## Finding the right degree of spin polarisation near the Fermi level among crystals of space group R-3m

We looked among 9 crystals of space group R-3m for one whose degree of spin polarisation near the Fermi level came to 16.11 %, within 3.00 %, calculating one candidate after another with r2SCAN in VASP 6.6.1. Before these calculations, the crystal structures had been relaxed with PBEsol.

The known mean atomic mass of the candidates is shown in the following table.

| candidate | mean atomic mass (u) |
|---|---|
| TaCrN2 | 65.2 |
| MnZnTe2 | 93.9 |
| MnNi2Pt | 91.9 |
| Co3Ge2S2 | 55.2 |
| MnCo3 | 57.9 |
| NaNiO2 | 28.4 |
| MnAl2Pt4Ru | 123.8 |
| HfVO4 | 48.9 |
| TiTaO4 | 48.8 |

This rule held for crystals of space group R-3m in earlier results: those with a higher mean atomic mass mostly had a lower degree of spin polarisation near the Fermi level. It shaped the order of the search.

1. First came NaNiO2, and its degree of spin polarisation near the Fermi level turned out to be 100.00 %.
2. Too high, and the search moved to a higher mean atomic mass, choosing MnNi2Pt (91.9 u), which gave 57.42 %.
3. With the result too high, the next pick was MnAl2Pt4Ru, whose mean atomic mass was higher at 123.8 u. It gave 14.39 %.

With that result, the search had found its crystal after three runs.